**Finding the biaxial strain in the (100) plane at which Cu3SbS4 (I-42m) reaches a target mean nearest-neighbour distance**

The question is at which biaxial strain in the (100) plane the mean nearest-neighbour distance of Cu3SbS4 (I-42m) reaches 2.2981 Å, within 0.0006 Å. We answer it with PBEsol calculations in the unnamed code. Any run has to use one of 0, +0.8, +1.6 and +2.4 %. Settings in between are not available.

At +0.8 % the result is 2.2898 Å.

The value so far is too low. Since stretching a crystal usually moves its atoms apart, the next setting to try is +2.4 %, and it gives 2.2978 Å.

The result matches 2.2981 Å within the tolerance, which ends the search after two runs.